Problem: for PbCl2 (Pnma), which strain along [100] under uniaxial stress brings the density to 6.063 g/cm³ within 0.004 g/cm³? Each trial is a PBEsol calculation in GPAW 26.7.0. The search is restricted to -1.6, -0.8, 0, +0.8 and +1.6 %, since no other settings can be run.

Start at 0 %: the result is 6.052 g/cm³. Because stretching a crystal usually lowers its density, a result that is too low calls for -1.6 % next. It gives 6.090 g/cm³.

A linear estimate gives about -0.46 %. The nearest setting that can be run is -0.8 %. It gives 6.070 g/cm³. Between -0.8 % and 0 % the result passes 6.063 g/cm³, but no available setting lies within the tolerance. Best: -0.8 %, giving 6.070 g/cm³. A straight line through the two results gives about -0.49 % for 6.063 g/cm³.